Zn3HgSe2S2 (Cm): determination of the share of Zn replaced by Mg required for a specified lattice parameter a

We require the share of Zn replaced by Mg that brings the lattice parameter a of Zn3HgSe2S2 (Cm) to 4.140 Å (tolerance 0.008 Å). Runs were made with UPET at the PET-OMat-S+D3(BJ) level. Runs are limited to 0, 33.3, 50, 83.3 and 100 %, and no intermediate settings are available.

The initial run was made at 0 % and gave 3.985 Å. Because the first setting was at the edge of the range and its value was too low, the remaining settings all lie in one direction. 33.3 % follows and returns 4.033 Å. That was in the right direction but short of the target. Going further, to 50 %, gives 4.069 Å.

A straight line through the last two runs suggests 83 %. The nearest setting that can be used is 83.3 %, giving 4.114 Å. Moving the right way, but not far enough: the search continued to 100 %, giving 4.145 Å. This meets the target of 4.140 Å within tolerance. The search is complete after five runs. By interpolation between the runs, the value would be exactly 4.140 Å at roughly 97.3 %.